This search goes through 12 crystals of four elements to find a minimum direct gap of 1.38 eV within 0.10 eV. The calculations use HSE06 in VASP, one candidate at a time. The geometries used here come from an earlier relaxation with PBEsol.

The mean atomic mass of each candidate is already known and is listed below.

```
candidate            mean atomic mass (u)
Mg2ZnCdTe4 (Cm)                     92.10
BaHfFe2O6 (R3)                      52.35
ScAl2GaO6 (Imm2)                    26.46
GaCd2AgTe4 (I-42m)                 114.10
CaGaInTe4 (I-4)                    105.00
MgCdTeSe (P3m1)                     85.82
NaLaTi2O6 (P4/mmm)                  35.36
InB2Sb2As (Imm2)                    75.81
Sr2HfPbO6 (P4/mmm)                  65.69
BaSrHf2O6 (Amm2)                    67.79
Sc2InBiO6 (Cm)                      50.97
ZrHf2Pb3O9 (P4/mmm)                 80.92
```

We rely on a trend found in earlier results for crystals of four elements. A higher mean atomic mass there mostly comes with a smaller minimum direct gap. This trend informs which candidate to try. The first candidate is MgCdTeSe, with a minimum direct gap of 1.79 eV. The value lies above the target. The next choice is Mg2ZnCdTe4, with a higher mean atomic mass of 92.10 u. It gives 2.37 eV. Mg2ZnCdTe4 does not follow the rule of thumb, as its result moved away from the target. Other factors besides the mean atomic mass play a role. Since the value is too high, GaCd2AgTe4 is taken next for its higher mean atomic mass of 114.10 u. The result is 1.40 eV. This crystal meets the target within the tolerance. The search is complete.